Sought: a crystal among 11 films with (100) faces with a surface energy of 1.219 J/m², to within 0.060 J/m². Calculations use PET-OMat-S+D3(BJ) in UPET 0.3.1, one candidate after another.

Earlier calculations supply the mean nearest-neighbour distance for all candidates, which are listed here.

| candidate | crystal structure | film | mean nearest-neighbour distance (Å) |
|---|---|---|---|
| Ga2In3P5(100) | C2 | 18.0 Å | 2.427 |
| Cd5Te2Se3(100) | Imm2 | 6.8 Å | 2.660 |
| In2PN(100) | Pmn2_1 | 7.6 Å | 2.232 |
| Ga2O3(100) | C2/m | 12.1 Å | 1.880 |
| Na3VO4(100) | I-42m | 10.0 Å | 1.927 |
| Al3Ga2As3P2(100) | Imm2 | 7.9 Å | 2.394 |
| KMgAs(100) | P4/nmm | 4.6 Å | 2.799 |
| PtF4(100) | Fdd2 | 7.0 Å | 1.900 |
| AlIn4As5(100) | I-4m2 | 4.3 Å | 2.569 |
| RuS2(100) | Pnnm | 11.3 Å | 2.223 |
| Mg2SiSnN4(100) | I-4 | 7.1 Å | 1.859 |

The choice rests on earlier results for films with (100) faces, in which a larger mean nearest-neighbour distance mostly comes with a lower surface energy.

1. The first calculation, for AlIn4As5(100), gives 0.606 J/m².
2. The result is too low. Next is RuS2(100), whose mean nearest-neighbour distance is smaller at 2.223 Å, and it gives 1.988 J/m².
3. A straight line through the last two results puts the target at a mean nearest-neighbour distance of about 2.416 Å. Of those left, Ga2In3P5(100) comes nearest (2.427 Å), and it gives 1.197 J/m².

It is therefore the crystal that was sought, and no further candidates need checking.